Our aim is to find the share of In replaced by Al at which In4SbAs2P (Cmmm) has a lattice parameter b of 11.4129 Å, within 0.0400 Å. To this end we carry out a series of PBEsol calculations in the unnamed plane-wave code. We should keep in mind that runs are possible only at 0, 25, 50, 75 and 100 %.

We begin at 25 %, where the calculation yields 11.2275 Å. Since the result is too low and one point does not reveal the direction, we try 0 % next and obtain 11.4230 Å.

Since this is within the tolerance of the target, the search ends at this point. If we interpolate between the runs, the value of exactly 11.4129 Å corresponds to about 1.3 %.